We determine the share of Zn replaced by Mg at which the mean nearest-neighbour distance of ZnO (rock salt) reaches 2.1264 Å within 0.0020 Å, using PBE calculations in GPAW 26.7.0. We considered exclusively the values 0, 25, 50, 75 and 100 %.

At 75 %, the initial calculation yields 2.1370 Å. Above target after one run, the search continues at 25 %, with a result of 2.1551 Å.

Going back the other way to 100 % gives 2.1267 Å. The result agrees with the target of 2.1264 Å within the tolerance, and the search is complete.